At what thickness of a film with (001) faces does the minimum direct gap of MgZnO2 (I4_1/amd) come to 4.34 eV, within 0.01 eV? This is settled by calculations with VASP using HSEsol. All crystals were first relaxed at the r2SCAN level, and these structures were then used throughout. Because runs can be performed only at 4.3, 6.4, 8.5 and 10.6 Å, the discussion that follows is confined to these settings.

Starting at 10.6 Å, one obtains 4.40 eV.
A value that is too high at the very end of the range leaves only the settings on one side to be tried, and the search accordingly moved to 6.4 Å, where the result was 4.29 eV.
With the target enclosed by the values at 6.4 Å and 10.6 Å, a run at the intermediate setting 8.5 Å follows, giving 4.34 eV.
This value is within the tolerance of the target, so no further runs were needed, and the search was complete after three runs.

The following table gathers all of the runs just described, kept in their original sequence.

```
thickness (Å)  minimum direct gap (eV)
10.6                              4.40
6.4                               4.29
8.5                               4.34
```